Aim: the pressure that brings the lattice parameter c of Cd2Bi (P6_3/mmc) to 6.143 Å, within 0.007 Å. Method: PBE in the unnamed code. My calculations are restricted to the settings 0, 1.5, 3 and 6 GPa, so I cannot evaluate any value in between.

At 0 GPa, the first calculation yields 6.215 Å.

The result so far is too high. Since pressure usually shortens the lattice parameters, I move to 3 GPa, which gives 6.139 Å.

That meets the target of 6.143 Å within the tolerance, and the search ends after two runs.

Interpolating the results, exactly 6.143 Å corresponds to about 2.84 GPa.